## Finding a crystal with a chosen transverse speed of sound among crystals of space group I4_1/a

We search 11 crystals of space group I4_1/a for a transverse speed of sound of 1.9 km/s, within 0.1 km/s, calculating one candidate at a time with PET-OMAD-S in UPET. From earlier calculations we already have the volume per atom of each candidate, and we put them in a table.

| candidate | volume per atom (Å³) |
|---|---|
| SrMoS4 | 24.8 |
| BiPO4 | 11.7 |
| NaIO4 | 14.4 |
| BaMoO4 | 16.5 |
| NiAu2O4 | 11.6 |
| WPbO4 | 14.8 |
| SrMoO4 | 14.4 |
| GeSnO4 | 10.4 |
| InAsO4 | 11.0 |
| BaWO4 | 16.5 |
| CaMoO4 | 12.8 |

We lean on a trend from earlier results. In crystals of space group I4_1/a, the ones with a larger volume per atom mostly show a lower transverse speed of sound, and that tells us where to look. We begin with InAsO4 and get 2.8 km/s. That lands too high. We choose BaMoO4, which has a larger volume per atom of 16.5 Å³, and get 2.2 km/s. Too high. We move to a larger volume per atom and take SrMoS4, whose volume per atom is 24.8 Å³. It gives 1.8 km/s. That matches what we want, so this crystal is our answer.